We have been determining, by calculation with PBEsol in VASP 6.6.1, which strain along [010] under uniaxial stress gives Al2In2As3P (Cm) a band gap of 0.800 eV to within 0.006 eV. The set of settings we were able to run comprises -2.4, -1.6, -0.8 and 0 % and nothing else.

A first run at 0 % yielded 0.817 eV. After the first run, made at an extreme of the range, came out too high, the direction of the search was fixed, and the following run at -1.6 % produced 0.750 eV. Since the results at -1.6 % and 0 % bracket the target, the next run was placed at -0.8 %, in between, and gave 0.787 eV. With the neighbouring settings -0.8 % and 0 % bracketing the target of 0.800 eV but neither result within the tolerance, the search concluded without success. Of the two, -0.8 % came nearest, at 0.787 eV. Linear interpolation between them gives an estimate of about -0.45 %.